**Finding the biaxial strain in the (0001) plane at which ZnCr4SiC2 (P-6m2) reaches a target in-plane stress**

Calculations with PBEsol in VASP 6.6.1 are used to determine the biaxial strain in the (0001) plane at which the in-plane stress of ZnCr4SiC2 (P-6m2) equals 5.8 GPa, within a tolerance of 0.6 GPa. Runs are available at -1.6, -0.8, +0.8 and +1.6 % and at no other settings.

The run at -0.8 % serves as a starting point and gives -2.9 GPa.

It is known that more stretching needs more tensile stress. With the present value too low, the search therefore continues with +1.6 %, and the result is 5.4 GPa.

The result falls within the tolerance, and the search stops after two runs.